Question: which thickness of a hydrogen-capped film with (110) faces brings the electron affinity of SiC (zinc blende) to 2.8 eV, within 0.1 eV? We use PBEsol calculations in GPAW to find out. Only the settings 6.2, 9.3, 12.3 and 15.4 Å can be used for the runs.

At 9.3 Å, the first run gives 3.2 eV.

The result is above the target. To find the direction, we run at 12.3 Å. This gives 3.4 eV.

The step made things worse. We switch to 6.2 Å, on the other side. This gives 2.8 eV.

That meets the target of 2.8 eV. No more runs are needed.

The following table gives each run from the steps above, in the order they were made.

| thickness (Å) | electron affinity (eV) |
|---|---|
| 9.3 | 3.2 |
| 12.3 | 3.4 |
| 6.2 | 2.8 |